I have 13 crystals of three elements to choose from and want one with a Debye temperature of 814.8 K, within 20.0 K. The Debye temperature is calculated with PET-OMat-S in UPET 0.3.1, candidate by candidate. The following table lists the mean nearest-neighbour distance for every candidate, as known from earlier calculations.

| candidate | structure | mean nearest-neighbour distance (Å) |
|---|---|---|
| AlGa3Sb4 | P-43m | 2.6930 |
| InCu6Sn | Fm-3m | 2.7308 |
| Ga8Sb7P | P3m1 | 2.5948 |
| Si7PbC8 | P3m1 | 1.9081 |
| FeMoSn | P6_3/mmc | 2.6311 |
| Fe2CoNi2 | R3m | 2.5009 |
| Hf3VB4 | Pm | 2.1231 |
| Sc3B5N8 | C2 | 1.5755 |
| V5W2N7 | P-6m2 | 2.0978 |
| Co2NiIr | P4/mmm | 2.5146 |
| Al2Cu2Pt | R3m | 2.5826 |
| Ta4Nb3C7 | R3m | 2.2337 |
| HfNbGa4 | Pmmm | 2.6473 |

Earlier results on crystals of three elements link a larger mean nearest-neighbour distance to a lower Debye temperature in most cases, and I rely on that when picking candidates. My first calculation is for V5W2N7, and it gives 771.7 K. Too low, so the next candidate should have a smaller mean nearest-neighbour distance. I pick Si7PbC8, with 1.9081 Å, which gives 824.5 K. That matches the target of 814.8 K, and I stop after two runs.